At which strain along [001] under uniaxial stress does Ba2AgSbO6 (I4/m) reach a transverse strain of -0.520 %, within 0.060 %? We answer this with PBEsol calculations in the unnamed plane-wave code. Any run has to use one of -2.4, -1.2, +1.2 and +2.4 %.

A first run at -1.2 % returns 0.342 %. It is known that a crystal that is stretched in one direction usually shrinks across it. As the current value is too high, the search moves to +1.2 % and obtains -0.326 %. Next, a linear estimate: about +1.9 %. The nearest available setting is +2.4 %, and it gives -0.631 %. Closest to -0.520 % is +2.4 %, with -0.631 %, but it still lies outside the tolerance, as does its neighbour in the pair +1.2 % and +2.4 %. The target lies between their results. Drawing a straight line between them, it would be met at about +2.0 %.